The aim here is to find the strain along [0001] under uniaxial stress at which Si7GeSnC7 (P3m1) has a mean nearest-neighbour distance of 1.918 Å, to within 0.001 Å. The runs were done with LDA in VASP. Bear in mind that we can only look at -1, -0.5, 0, +0.5 and +1 %, since those are the settings for which runs can be done here.

The search begins at 0 %, which gives 1.922 Å. The value so far is too high. Since stretching a crystal usually moves its atoms apart, the next setting to try is −0.5 %, which gives 1.918 Å. That is close enough to the target of 1.918 Å, and the search ends.